### Search for the biaxial strain in the (001) plane that gives Al8Ga2Sb5AsP4 (C2) the wanted volume per atom

Here the question is at what biaxial strain in the (001) plane the volume per atom of Al8Ga2Sb5AsP4 (C2) comes to 25.301 Å³ within 0.040 Å³, and it is answered by HSE06 calculations run in VASP 6.6.1. At -1, 0, +1 and +2 %, and at no other setting, runs could be performed.

The first run, at 0 %, gives 24.806 Å³.
Because stretching a crystal usually gives it more volume, a result that is too low points to +1 % as the next setting. That run gives 25.072 Å³.
A straight line through the last two runs reaches the target at about +1.9 %. The nearest available setting is +2 %, which gives 25.316 Å³.
That is close enough to 25.301 Å³, and the search concludes after three runs.